# TaW2C3 (P-6m2): density of states near the Fermi level against thickness of a film with (11-20) faces

At what thickness of a film with (11-20) faces does the density of states near the Fermi level of TaW2C3 (P-6m2) equal 0.588 states/eV per atom to within 0.009 states/eV per atom? This is determined by PBEsol calculations in Quantum ESPRESSO. Calculations are available only at the following settings: 4.4, 5.9, 7.3 and 8.8 Å.

Starting at 7.3 Å, the result is 0.562 states/eV per atom. Too low. With one point the direction is undetermined, so the next run is at 8.8 Å: 0.523 states/eV per atom. Wrong direction. Next run at 4.4 Å, on the opposite side: 0.746 states/eV per atom. Since the target is bracketed by the runs at 4.4 Å and 7.3 Å, an intermediate setting, 5.9 Å, is tried next. It gives 0.584 states/eV per atom. The result lies within the tolerance, so the search ends here.